Calculations with PET-OMat-S in UPET are used to find the pressure at which Co3IrSi3Ge (R3) has a lattice parameter c of 7.9297 Å, within 0.0040 Å. Runs are possible only at the following settings: 0, 2.5, 5 and 7.5 GPa.

At 0 GPa, a value of 8.0073 Å is obtained in the first run. The value obtained so far is too high. Since pressure usually shortens the lattice parameters, 5 GPa was run next, and 7.9521 Å was obtained. The last two runs, joined by a straight line, point to about 7.0 GPa. The nearest setting that can be used is 7.5 GPa, where 7.9272 Å is found. The target of 7.9297 Å is thereby met within the tolerance. No further runs are needed.

All runs are reported below in the sequence in which they were performed.

| pressure (GPa) | c (Å) |
|---|---|
| 0 | 8.0073 |
| 5 | 7.9521 |
| 7.5 | 7.9272 |